### Determination of the share of Mg replaced by Zn at which Mg4SiSnO8 (F-43m) attains a specified lattice parameter a

Which share of Mg replaced by Zn gives Mg4SiSnO8 (F-43m) a lattice parameter a of 8.3634 Å, to a tolerance of 0.0030 Å? Runs with r2SCAN in the unnamed plane-wave code settle the question. Runs can be performed only at 0, 25, 50, 75 and 100 %.

The first calculation, at 50 %, yields 8.3803 Å. With the value too high and only one run available, the direction is unknown, and a second run at 25 % returns 8.3634 Å. This falls within the tolerance of the target, so the search ends.